The question is at which biaxial strain in the (0001) plane the volume per atom of InCuSe2 (R-3m) reaches 21.110 Å³, within 0.050 Å³. I answered it with calculations using MACE-MPA-0 in MACE. Settings other than -1.5, 0, +1.5 and +3 % could not be run, so only those values are covered.

At −1.5 %, the first calculation comes out at 20.436 Å³.

So far the result is too low, and stretching a crystal usually gives it more volume. That points to 0 %, and running it gave 20.788 Å³.

Linearly, the last two runs point to about +1.4 %. I used +1.5 %, the nearest setting, and got 21.142 Å³.

With that, the target is met within tolerance and no further runs are needed.